This entry searches for the shear strain between [001] and [110] at which SiC (zinc blende) has a minimum direct gap of 4.267 eV, within 0.010 eV. All runs use PBEsol in VASP. Runs are available only at 0, +1.2, +2.4 and +3.6 %.

First run: 0 %, giving 4.443 eV. Since the first value was too high and came from an end setting, the search can only move one way. It moves to +1.2 %, which gives 4.362 eV. A straight line through the two latest runs meets the target at about +2.6 %. At +2.4 %, the nearest setting, the run gives 4.273 eV. This meets the target of 4.267 eV. No further runs.